Our target is a density of 9.532 g/cm³ for AlTl3 (P-6m2), with a tolerance of 0.030 g/cm³. The quantity to vary is the pressure. Calculations are done with PW91 in Quantum ESPRESSO 7.5. Only the settings 0, 0.5, 1 and 2 GPa are available for the calculations.

A first calculation at 0 GPa yields 9.388 g/cm³. Physics helps here: pressure raises the density. The current value is too low. So we move to 0.5 GPa. Its result is 9.544 g/cm³. That is close enough to 9.532 g/cm³. No further run is needed.